An electron affinity of 3.493 eV, within 0.060 eV, is the target. The 16 candidates are films with (11-20) faces, and each is calculated individually with r2SCAN in GPAW.

The candidates are listed below together with their band gap. Each value is taken from earlier calculations.

```
candidate          crystal structure             film  band gap (eV)
MgHg2Te2S(11-20)                P3m1            8.9 Å          1.462
HgPbS2(11-20)                    R3m            6.1 Å          1.666
Mg3HgSe2S2(11-20)               P3m1            4.1 Å          2.994
SiSn(11-20)                 wurtzite  8.5 Å, H-capped          1.769
B3SbAs2(11-20)                  P3m1            3.5 Å          1.372
CaGaGeH(11-20)                  P3m1           10.4 Å          0.661
HgZnTe2(11-20)                   R3m            4.4 Å          1.990
In2AsP(11-20)                    R3m            6.3 Å          0.817
MgBeHgS3(11-20)                 P3m1            5.8 Å          2.496
ZnCdO2(11-20)                    R3m            6.9 Å          1.150
NaCrSe2(11-20)                  R-3m            7.4 Å          0.398
CdSiTeC(11-20)                   R3m            7.8 Å          0.907
InAgSe2(11-20)                  P3m1            8.6 Å          1.068
RbYS2(11-20)                    R-3m            4.1 Å          3.490
MgCdSe2(11-20)                  R-3m            7.9 Å          1.007
AlInAs2(11-20)                   R3m            4.2 Å          2.099
```

Earlier results for films with (11-20) faces show that those with a larger band gap mostly have a smaller electron affinity. This guides the choice of candidates.

The search starts with Mg3HgSe2S2(11-20), which gives 3.314 eV.

Being below the target, this calls for a candidate with a smaller band gap. MgBeHgS3(11-20), at 2.496 eV, gives 3.546 eV.

With this result, the target of 3.493 eV is met within the tolerance. The crystal sought has thus been found.